The aim is to find the strain along [100] under uniaxial stress at which the transverse strain of Ga7AsP6 (Imm2) comes to 0.232 %, within 0.050 %, using MACE-MPA-0 calculations in MACE. The accessible settings are limited to -2, -1, +1 and +2 %, and no intermediate values can be run.

The search starts at +1 %, which gives -0.268 %. So far the result is too low, and a crystal that is stretched in one direction usually shrinks across it. This points to -1 % as the next setting, which yields 0.261 %. This is within the tolerance of the target, and the search ends. For exactly 0.232 %, interpolation between runs gives about -0.89 %.